## SnPb3 (P3m1): adjusting pressure to reach a required lattice parameter c

At which pressure does the lattice parameter c of SnPb3 (P3m1) reach 7.82 Å, within 0.01 Å? This is answered by calculations with LDA in VASP. The admissible settings are 0, 0.5, 1 and 1.5 GPa, and no values between them are computed.

Starting at 0 GPa, the calculation gives 7.85 Å.

The value so far is too high. Since pressure usually shortens the lattice parameters, the next setting is 0.5 GPa, which gives 7.82 Å. The result lies within the tolerance of the target value, and the search stops after two runs.